# Screening of crystals of space group P3m1 that contain selenium for a given effective hole mass

We looked for an effective hole mass of 0.18 mₑ, within 0.01 mₑ, among 13 crystals of space group P3m1 that contain selenium. One candidate at a time was calculated with r2SCAN in VASP 6.6.1.

The following table reports, for each candidate, the minimum direct gap obtained in earlier calculations.

| candidate | minimum direct gap (eV) |
|---|---|
| ZnSnPbSe3 | 1.426 |
| ZnPbSeS | 1.337 |
| Zn3HgSe4 | 0.676 |
| Zn8Se3S5 | 2.028 |
| Zn5Hg3SeS7 | 0.634 |
| MgCd7Se8 | 1.223 |
| Cd6SeS5 | 1.256 |
| MgZn2SeS2 | 2.273 |
| Cd5PbSe3S3 | 1.343 |
| Ge3TeSeS | 0.781 |
| MgCd7Se2S6 | 1.280 |
| MgSnPbSe3 | 0.572 |
| MgCd2Se2S | 1.349 |

For crystals of space group P3m1 that contain selenium, earlier results indicate that the effective hole mass is mostly larger where the minimum direct gap is larger. The choice of candidates follows this trend. The first calculation, for MgZn2SeS2, gave 0.41 mₑ. The value was too high. The next candidate, MgCd2Se2S, has a smaller minimum direct gap of 1.349 eV, and it gave 0.58 mₑ. The value for MgCd2Se2S moved away from the target, which the rule of thumb did not predict. Other factors besides the minimum direct gap are involved. With the result above the target, we turned to MgSnPbSe3, whose minimum direct gap of 0.572 eV is smaller. It yielded 0.18 mₑ. It is therefore the crystal that was looked for. The search required three runs.